The biaxial strain in the (001) plane is sought at which the mean nearest-neighbour distance of BaTiO3 (cubic perovskite) comes to 2.1688 Å, within 0.0020 Å. The mean nearest-neighbour distance is calculated with PET-OMat-S in UPET 0.3.1. Runs can be made only at -2, -1, 0, +1 and +2 %.

First result, at 0 %, is 2.1838 Å.

Result so far: too high. Known relation: stretching a crystal usually moves its atoms apart. Next setting accordingly: -2 %. Value: 2.1546 Å.

By a straight line through the last two points, the target lies at about -1.0 %. Next run at -1 %, the nearest possible setting, gives 2.1691 Å.

That meets the target of 2.1688 Å within the tolerance, so no further run is needed.

Each run described above appears below, listed in the order it was made.

```json
[
  {"strain (%)": 0, "mean nearest-neighbour distance (Å)": 2.1838},
  {"strain (%)": -2, "mean nearest-neighbour distance (Å)": 2.1546},
  {"strain (%)": -1, "mean nearest-neighbour distance (Å)": 2.1691}
]
```